Screening crystals that contain tellurium for a target formation energy

The search covers 11 crystals that contain tellurium, and ends when a candidate with a formation energy of −1.70 eV/atom, within 0.02 eV/atom, is found. Each r2SCAN+D3(BJ) calculation is done in VASP.

Each candidate's mean nearest-neighbour distance is already known from earlier work and is given in the table below.

<table>
<tr><th>candidate</th><th>structure</th><th>mean nearest-neighbour distance (Å)</th></tr>
<tr><td>Bi5SbTe4S5</td><td>Cm</td><td>2.8207</td></tr>
<tr><td>HfPt2TeSeS4</td><td>Cm</td><td>2.4495</td></tr>
<tr><td>W2Mo2TeSe4S3</td><td>Pm</td><td>2.4684</td></tr>
<tr><td>SnTeS</td><td>P3m1</td><td>2.7478</td></tr>
<tr><td>In2BiSbTe6</td><td>Pm</td><td>2.9687</td></tr>
<tr><td>Sc4SbAs3Te4Se8</td><td>R3m</td><td>2.7227</td></tr>
<tr><td>K3NaTe2O6</td><td>P-3</td><td>2.1346</td></tr>
<tr><td>Sb2Te2Se3</td><td>C2/m</td><td>2.7277</td></tr>
<tr><td>W3MoTe2Se5S</td><td>Pm</td><td>2.5283</td></tr>
<tr><td>Al6Te2Se3S</td><td>Cm</td><td>2.4486</td></tr>
<tr><td>GaIn3Te4</td><td>Pm</td><td>2.7262</td></tr>
</table>

In earlier results for crystals that contain tellurium, those with a larger mean nearest-neighbour distance have mostly had a higher formation energy. This trend, which holds for crystals that contain tellurium, is used to guide the choice. The first candidate is Bi5SbTe4S5, with a formation energy of −0.33 eV/atom. The result exceeds the target, so a crystal with a smaller mean nearest-neighbour distance is needed. K3NaTe2O6, with 2.1346 Å, gives −1.70 eV/atom. With this result the crystal sought has been found, and the search ends.